### Setting the density of Y3ZnTlP4 (P-43m) by adjustment of biaxial strain in the (001) plane

The objective is a density of 4.084 g/cm³ for Y3ZnTlP4 (P-43m), to within 0.006 g/cm³, by adjusting the biaxial strain in the (001) plane. Each run is a PBE calculation in the unnamed code. Only the following settings can be evaluated: -1.6, -0.8, 0, +0.8 and +1.6 %.

At 0 %, the initial run gives 4.015 g/cm³. The value so far is too low. Since stretching a crystal usually lowers its density, the next run uses -0.8 %, which gives 4.048 g/cm³. Drawing a straight line through the two most recent results gives an estimate of about -1.67 %. At -1.6 %, the nearest setting available, the value is 4.081 g/cm³. This is within the tolerance of the target, and the search ends.